The task was to find, among 12 crystals of space group P-3m1 that contain rhodium, one whose mean nearest-neighbour distance was 2.5026 Å within 0.0300 Å. Candidates were calculated one at a time with PBEsol in VASP 6.6.1.

Each candidate's mean atomic mass, known beforehand, is listed here.

| candidate | mean atomic mass (u) |
|---|---|
| InFe2Rh3 | 89 |
| Rh3Si2 | 73 |
| PdRh5 | 103 |
| Li2AlRhO4 | 26 |
| Sc3Rh2Ru | 74 |
| Rb2LiRhBr6 | 76 |
| Al3Ni2Rh | 50 |
| BeAl2Rh3 | 62 |
| AlGaRh2 | 76 |
| Al3Co2Rh | 50 |
| Li2InRhO4 | 37 |
| RhIr | 148 |

For crystals of space group P-3m1 that contain rhodium, a higher mean atomic mass had mostly come with a larger mean nearest-neighbour distance in earlier results, so the search followed that trend.

The first candidate was PdRh5, with a mean nearest-neighbour distance of 2.6606 Å.

To bring the value down, we picked InFe2Rh3, with a lower mean atomic mass of 89 u, and obtained 2.5750 Å.

This was too high, so the next candidate had a lower mean atomic mass: Rb2LiRhBr6, at 76 u. It gave 2.7109 Å.

Rb2LiRhBr6 did not follow the rule of thumb, and its result moved away from the target. The mean atomic mass was clearly not all that mattered, and we kept going. To bring the value down, we picked Al3Ni2Rh, with a lower mean atomic mass of 50 u, and obtained 2.5035 Å.

This was the crystal being looked for, and the search ended there.